We want the biaxial strain in the (111) plane at which Ca2HgSb (Heusler) has a mean nearest-neighbour distance of 3.292 Å, give or take 0.004 Å, and find it with PET-OMat-S in UPET 0.3.1. Only the settings 0, +1, +2 and +3 % are available for runs.

At 0 %, the first value obtained is 3.322 Å. The first run used the setting at one end of the range, and its value came out too high. That leaves only the settings on one side, so +1 % is tried next. It gives 3.294 Å. The result lies within the tolerance, which ends the search after two runs.